We're searching for the biaxial strain in the (0001) plane that gives TiCd2SnO6 (R3) an in-plane stress of -5.2 GPa, plus or minus 0.5 GPa, by running PBEsol in Quantum ESPRESSO at several settings. The set of possible runs is limited to -1.6, -0.8, +0.8 and +1.6 %.

At -0.8 %, the first calculation comes out at -2.6 GPa. The current value is too high. It is known that more stretching needs more tensile stress. Following that, the next setting is -1.6 %, with a result of -5.1 GPa. That is within the tolerance, so the search ends here, after two runs.